Biaxial strain in the (001) plane as a control on the density of BaSrZr2O6 (Amm2)

The task was to find the biaxial strain in the (001) plane that brought the density of BaSrZr2O6 (Amm2) to 5.471 g/cm³, within 0.020 g/cm³. Calculations were done with PBEsol in VASP 6.6.1. The search was limited to the settings for which runs were possible, namely 0, +1.5, +3 and +4.5 %.

We started at +3 %, which gave 5.582 g/cm³.

So far the value had been too high. As stretching a crystal usually lowers its density, the search continued at +4.5 %, where the result was 5.481 g/cm³.

That result lay close enough to the target of 5.471 g/cm³, so no further runs were made.